Among 9 crystals of two elements, we want the one whose mean nearest-neighbour distance lies within 0.02 Å of 1.83 Å. We calculate the mean nearest-neighbour distance for one candidate at a time with Tersoff, using LAMMPS 22 Jul 2025.

For each candidate the mean atomic mass is known in advance. The values are as follows.

```
candidate  structure  mean atomic mass (u)
Si2Ge           Imma                  42.9
SiGe            Amm2                  50.4
SiC             Pmma                  20.0
Si7Ge             Cm                  33.7
Si3Ge5          Pmm2                  55.9
SiGe5           P3m1                  65.2
Si3C            P3m1                  24.1
Si3Ge2            Cm                  45.9
SiC         P4_2/mnm                  20.0
```

We rely on a trend seen earlier for crystals of two elements: where the mean atomic mass is higher, the mean nearest-neighbour distance is mostly larger as well. This helps decide which candidate comes next.

Run 1: Si3Ge5, giving 2.41 Å. That is above the target, so the next candidate should have a lower mean atomic mass: SiC (Pmma), whose mean atomic mass is 20.0 u. It gives 1.82 Å. This is close enough to the target, and the search among the candidates ends here after two runs.